For BaCaSb4 (Pm), the mean nearest-neighbour distance is to be brought to 3.119 Å, within 0.001 Å, by varying the biaxial strain in the (001) plane. Calculations with PET-OMat-S in UPET supply the values. Results can be obtained at -0.8, 0, +0.8 and +1.6 %, but not at intermediate settings.

The search begins at -0.8 %, which gives 3.105 Å.

The value so far is too low. Since stretching a crystal usually moves its atoms apart, the next setting is 0 %. It gives 3.114 Å.

A linear estimate from the last two results puts the target near +0.44 %. The closest setting available, +0.8 %, gives 3.119 Å.

The target was 3.119 Å. This result is within the tolerance, so no further run is needed.